# Step by step: screening crystals of three elements for their minimum direct gap

The task is to pick, from 11 crystals of three elements, the one whose minimum direct gap is 1.674 eV within 0.100 eV. We work through the candidates one by one, using PBEsol+D3(BJ) in SIESTA. The structures used here were relaxed beforehand with PBEsol, another method.

We already have the mean atomic mass for all the candidates, as listed here.

<table>
<tr><th>candidate</th><th>structure</th><th>mean atomic mass (u)</th></tr>
<tr><td>GaCuTe2</td><td>I-42d</td><td>97.12</td></tr>
<tr><td>NaAgO2</td><td>C2/m</td><td>40.71</td></tr>
<tr><td>Al3SbAs2</td><td>Imm2</td><td>58.76</td></tr>
<tr><td>ZnSnO3</td><td>R-3</td><td>46.42</td></tr>
<tr><td>Ga3As2P</td><td>Pmm2</td><td>65.00</td></tr>
<tr><td>NaInTe2</td><td>I4/mcm</td><td>98.25</td></tr>
<tr><td>Si2GeO6</td><td>C222</td><td>24.98</td></tr>
<tr><td>LaBO3</td><td>Pnma</td><td>39.54</td></tr>
<tr><td>Si2As2O</td><td>Cmc2_1</td><td>44.40</td></tr>
<tr><td>AlGaO3</td><td>R3c</td><td>28.94</td></tr>
<tr><td>NaGaTe2</td><td>I-42d</td><td>86.98</td></tr>
</table>

Among crystals of three elements, earlier results show that the minimum direct gap is mostly smaller when the mean atomic mass is higher. This guides our choice of candidate.

1. Starting with AlGaO3, we get a minimum direct gap of 3.923 eV.
2. We are above the target, so we go to Ga3As2P, whose mean atomic mass of 65.00 u is higher. This gives 0.885 eV.
3. If the mean atomic mass and the result were linked by a straight line, the target would sit at about 55.63 u. We choose Al3SbAs2, whose mean atomic mass of 58.76 u is closest, and get 1.037 eV.
4. From a linear estimate through the last two points, the target lay near a mean atomic mass of 32.61 u. The nearest candidate left was LaBO3, with 39.54 u. Its result was 4.795 eV.
5. The result is above the target. Following the rule of thumb, we move to a higher mean atomic mass and choose ZnSnO3 (46.42 u), which gives 1.621 eV.

We are now close enough to the target of 1.674 eV, and this crystal is the one we wanted.